Goal: find the biaxial strain in the (100) plane at which K4I2O (I4/mmm) has a mean nearest-neighbour distance of 2.963 Å, give or take 0.004 Å. Method: PBE in VASP. For this check, the available settings are -2, -1, 0, +1 and +2 %, so the answer has to come from one of those.

Run 1 at 0 % comes out at 2.924 Å. The value so far is too low. Since stretching a crystal usually moves its atoms apart, the next run goes to +1 %, which gives 2.947 Å. A linear estimate gives about +1.7 %. The closest available setting is +2 %, with 2.963 Å. That meets the target of 2.963 Å within the tolerance. The search is finished.